The question is at which biaxial strain in the (0001) plane the strain normal to the plane of LiNbO3 (R-3c) reaches -2.00 %, within 0.20 %. Calculations with PET-OMAD-S in UPET answer it. Only the settings -3, -1.5, +1.5 and +3 % are available for runs.

Starting at -3 % gives a value of 2.54 %. The result up to now is too high. The relevant fact is that a crystal that is stretched in a plane usually gets thinner across it. This points toward +1.5 %. At +1.5 % the value is -1.11 %.

A straight line through the two latest points reaches the target at roughly +2.6 %. The setting +3 % comes closest. The run there gives -2.13 %. This lies within the tolerance, and the search ends.